Finding a crystal with a chosen ionisation energy among films that contain indium

Which of these 13 films that contain indium has an ionisation energy of 6.6 eV, within 0.1 eV? The ionisation energy is calculated for one candidate at a time with LDA in CP2K 2026.2. Relaxation of the structures was done separately, with PBEsol. We have the band gap for all candidates from earlier calculations. They are listed here.

| candidate | crystal structure | film | band gap (eV) |
|---|---|---|---|
| Ga2InAsP2(010) | Imm2 | 18.0 Å | 0.521 |
| GaInP2(11-20) | R3m | 4.0 Å | 1.758 |
| ScAl2InO6(010) | P2_1/c | 7.7 Å | 2.272 |
| GaInSb2(11-20) | R3m | 6.7 Å | 0.000 |
| Ga4InAs2P3(010) | Cm | 7.9 Å | 1.037 |
| InAlSb2(11-20) | P3m1 | 11.2 Å | 0.855 |
| InTe(101) | I4/mcm | 5.4 Å | 0.482 |
| GaInSbP(11-20) | P3m1 | 8.4 Å | 1.079 |
| InAs(110) | zinc blende | 10.8 Å | 0.577 |
| AlIn2As3(100) | Imm2 | 8.4 Å | 1.115 |
| GaIn2As2P(11-20) | P3m1 | 4.2 Å | 1.571 |
| GaIn3Te4(100) | I-42m | 8.3 Å | 0.409 |
| Sc3In2N5(110) | I4/mmm | 6.8 Å | 0.729 |

Earlier results for films that contain indium show that those with a larger band gap mostly have a higher ionisation energy. We use this to choose the next candidate. For GaIn3Te4(100), the first candidate, the calculation gives 5.1 eV. That is below the target. A crystal with a larger band gap should help, so ScAl2InO6(010) (2.272 eV) is next, giving 6.6 eV. This is the crystal we were looking for, so the search stops here.